Take 10 crystals with the rock-salt structure that contain selenium. We look for a density of states near the Fermi level of 0.41 states/eV per atom, with a tolerance of 0.01 states/eV per atom. We calculate one crystal after another with r2SCAN in the unnamed plane-wave code.

Earlier calculations already give the volume per atom for each candidate. The table shows them.

\begin{tabular}{lr}
\hline
candidate & volume per atom (Å³) \\
\hline
LaSe & 28.5 \\
ScSe & 20.4 \\
YbSe & 24.7 \\
YSe & 23.9 \\
GaSe & 20.5 \\
HgSe & 23.6 \\
ThSe & 26.3 \\
InSe & 25.2 \\
ZnSe & 18.8 \\
NdSe & 27.2 \\
\hline
\end{tabular}

Among crystals with the rock-salt structure that contain selenium, earlier results link the two properties. A larger volume per atom mostly comes with a higher density of states near the Fermi level. That guides the next choice.

First up is YbSe, which gives 0.63 states/eV per atom. Above target. We go to HgSe, with its smaller volume per atom of 23.6 Å³, and get 0.50 states/eV per atom. The value is above the target. Next comes a crystal with a smaller volume per atom: GaSe, at 20.5 Å³. Its result is 0.41 states/eV per atom. That result falls inside the tolerance. The search ends here with this crystal, after three runs.